We want the volume per atom of Al3Cu2Pt (Fmm2) to equal 13.75 Å³, within 0.02 Å³. The setting we vary is the pressure. Each run is an r2SCAN calculation in VASP 6.6.1. Keep in mind that only a few settings are available. They are 0, 1.5, 3 and 4.5 GPa.

Our starting point is 0 GPa. There the calculation gives 14.04 Å³. The current value is too high. Here the physics helps, since pressure lowers the volume per atom. The next setting is therefore 1.5 GPa. It gives 13.90 Å³. From the last two runs, a linear estimate gives about 3.1 GPa. The nearest available setting is 3 GPa. It yields 13.76 Å³. We have hit the target within the tolerance. The search is over.